## Searching among crystals of four elements for a target effective hole mass

Using the unnamed code with PBEsol, we calculate the effective hole mass of one candidate at a time until one of the 13 crystals of four elements comes within 0.04 mₑ of 0.19 mₑ. Before starting, it helps to look at what is already known. The minimum direct gap of each candidate has been calculated before and is given below.

```
candidate   structure  minimum direct gap (eV)
BaNa2SiSe4      I-42m                    2.175
ZrHf2Pb3O9       P4mm                    2.598
HfSi4CN8           Pm                    1.957
MgZnHgTe3        Imm2                    0.673
YSc2In2N5         R3m                    1.666
GaCd2AgSe4      I-42m                    0.318
HfTiPb2O6        I4mm                    2.656
Cd2SiGeN4         I-4                    1.626
La3Ge2N3O4      I-4m2                    1.199
ZnAg2SiSe4        I-4                    0.780
Li2TaNbO6      P4/mmm                    2.072
B3SbAsP            Cm                    0.977
Al2InAs2P       I-4m2                    1.178
```

Among crystals of four elements, a larger minimum direct gap has mostly gone with a larger effective hole mass in earlier results. This tells us where to look first. Our first calculation is for YSc2In2N5, with a result of 0.41 mₑ. Since we are above the target, we move to a smaller minimum direct gap. The candidate is Al2InAs2P (1.178 eV), and it gives 0.20 mₑ. This crystal is the one we were looking for, since its result lies within the tolerance of the target.